**The pressure at which Si3GeC2 (C222) reaches a target lattice parameter b**

The question here is which pressure sets the lattice parameter b of Si3GeC2 (C222) to 13.956 Å, within 0.010 Å, and we answer it with PET-OMAD-S calculations in UPET 0.3.1. Only the settings 0, 3, 6 and 9 GPa are open to calculation.

A first calculation at 0 GPa gives 14.135 Å. The value so far is too high. Since pressure usually shortens the lattice parameters, the next run moves to 6 GPa, which gives 13.960 Å. The value falls within the tolerance, and the search concludes here.